The search covers 13 crystals that contain aluminium and looks for a formation energy of −0.62 eV/atom ± 0.02 eV/atom. Each candidate gets its own PET-OMat-S calculation in UPET.

The table lists the mean nearest-neighbour distance of every candidate, taken from earlier calculations.

```
candidate,structure,mean nearest-neighbour distance (Å)
AlCo2Ni,C2/m,2.4646
MnAlGa2,Heusler,2.7831
LiAl3,Cu3Au type,2.8433
Al2GaP3,P3m1,2.3832
Al3Co4,I4/mmm,2.4538
NbCrAlC,P6_3mc,2.2154
AlGa2In2P5,Imm2,2.4328
AlAgSe2,Pmn2_1,2.4239
Al4P3N,P-43m,2.1379
AlGa2As3,R3,2.4843
AlNiPt,P3m1,2.4922
AlGa4InN6,P3m1,1.9640
Al5GaN6,R3,1.9058
```

The choice follows a trend seen in earlier results for crystals that contain aluminium. Those with a larger mean nearest-neighbour distance mostly have a higher formation energy.

The first calculation treats Al3Co4 and yields −0.25 eV/atom. Since the value is too high, we choose Al4P3N, whose mean nearest-neighbour distance is smaller at 2.1379 Å. Its result is −0.66 eV/atom. By a straight line through the last two results, the target lies near a mean nearest-neighbour distance of 2.1687 Å. Closest among those left is NbCrAlC with 2.2154 Å, and it gives −0.31 eV/atom. The search ends without a match. The results so far and the search rule place the wanted crystal at a mean nearest-neighbour distance between 2.1379 Å and 2.2154 Å, but no untried candidate falls in that range. The closest result is that of Al4P3N, at −0.66 eV/atom.